### The band gap across crystals that contain oxygen and the search for a desired value

Among 9 crystals that contain oxygen, we seek one whose band gap is 3.8 eV within 0.2 eV, calculating candidates one by one with PBE in the unnamed code.

Each candidate's mean atomic mass is known from the outset and appears in the table that follows.

| candidate | mean atomic mass (u) |
|---|---|
| SrO (P4/mmm) | 51.8 |
| SrO (P6/mmm) | 51.8 |
| BaZrO3 (P-6m2) | 55.3 |
| Cd3CuO (P4/mmm) | 83.4 |
| ZnGeO2 (P4/mmm) | 42.5 |
| CaO (P3_212) | 28.0 |
| SiO2 (Fd-3m) | 20.0 |
| MgO2 (Pa-3) | 18.8 |
| Al3GaO6 (R3) | 24.7 |

Which candidate to try is decided with reference to crystals that contain oxygen, for which earlier work shows that a higher mean atomic mass is mostly accompanied by a smaller band gap.

1. For Cd3CuO, the first crystal calculated, the band gap is 0.0 eV.
2. This is too low, so a crystal with a lower mean atomic mass is taken next: ZnGeO2, whose mean atomic mass is 42.5 u. It gives 0.0 eV.
3. The value lies below the target, and MgO2, whose mean atomic mass of 18.8 u is lower, is tried next. The result is 3.9 eV.

This is the crystal that was sought, and the search ends after three runs.